Finding the pressure that gives Hf3Nb3C4 (P3m1) a chosen volume per atom

This section asks what pressure brings the volume per atom of Hf3Nb3C4 (P3m1) to 14.158 Å³. A tolerance of 0.050 Å³ applies, and the calculations use r2SCAN in VASP 6.6.1. Runs can be carried out at 0, 4, 8, 12 and 16 GPa, and at no other setting.

The search begins at 4 GPa, which yields 13.851 Å³.

So far the value is too low. The relevant fact is that pressure lowers the volume per atom. Accordingly, 0 GPa is tried next. Its result is 14.143 Å³.

This meets the target of 14.158 Å³ within the tolerance. Two runs were needed in total.